This search aimed to find the strain along [11-20] under uniaxial stress that brings the volume per atom of CdAg3 (P6_3/mmc) to 17.407 Å³, within 0.007 Å³. All runs used PBEsol in VASP. The possible settings were -1, 0, +1 and +2 %, and runs were restricted to these.

A first run was made at 0 % and gave 17.319 Å³. Because stretching a crystal usually gives it more volume and the last result was too low, the next setting followed directly: +2 %. Its run gave 17.411 Å³. This was close enough to 17.407 Å³, which ended the search after two runs.